Calculations with PBEsol in VASP 6.6.1 are used to determine the strain along [001] under uniaxial stress at which the density of NaBr (rock salt) equals 3.28 g/cm³, within 0.01 g/cm³. Calculations are available only at the following settings: -2, -1, 0, +1 and +2 %.

A first calculation at 0 % gives 3.30 g/cm³. It is known that stretching a crystal usually lowers its density. As the value was too high, the search moved to +2 %, and the result was 3.26 g/cm³. The linear estimate from the last two runs is about +1.0 %. The run is made at +1 %, the nearest available setting, and gives 3.28 g/cm³. This is within the tolerance, and the search was stopped after three runs.